Our target is a minimum direct gap of 1.917 eV for TiGe3O8 (C2/m), within 0.005 eV. We vary the biaxial strain in the (010) plane and calculate each setting with PBE in SIESTA 5.4.2. The structures come from an earlier relaxation with r2SCAN. Runs are available at -1, 0, +1 and +2 % and at no other setting, so the answer must be one of these.

A first calculation at 0 % gives 1.836 eV. The result is below the target. To find the direction, we run at +1 % as well, and obtain 1.873 eV.

If we draw a straight line through the last two results, it hits the target near +2.2 %. At +2 %, the nearest setting, we obtain 1.914 eV. With this value inside the tolerance, the search is complete after three runs.